## The volume per atom of crystals that contain scandium compared with a target value

Using PBE in VASP, we calculate the volume per atom of 12 crystals that contain scandium one by one until one reaches 12.49 Å³, within 0.50 Å³. The table below lists each candidate with its mean atomic mass, which is known in advance.

```
candidate,structure,mean atomic mass (u)
ScAlGa2N4,P4mm,33
ScGaF6,R-3,29
YScIn2N4,P-1,52
ScGaInAs3,I4mm,76
ScAsO4,I4_1/amd,31
LuScB2O6,R-3,34
YSc2In2N5,C2/m,48
ScBi3O6,P-3m1,77
La2ScAl3O9,Cmmm,37
ScTaSn2O6,Pmm2,56
ScHf3Al12,P4mm,57
Sc3GaGe,Pm-3m,55
```

For crystals that contain scandium, previous results suggest a simple guide: where the mean atomic mass is higher, the volume per atom is mostly larger as well. The candidates are picked with this in mind.

The first calculation, for ScGaInAs3, gives a volume per atom of 22.52 Å³. Because this is too high, we try La2ScAl3O9, which has a lower mean atomic mass (37 u), and obtain 10.62 Å³. The last two points, on a straight line, reach the target at a mean atomic mass near 43 u. The nearest candidate still untried is YSc2In2N5 (48 u), which gives 12.79 Å³. With this result the search is complete, and this is the crystal that was looked for.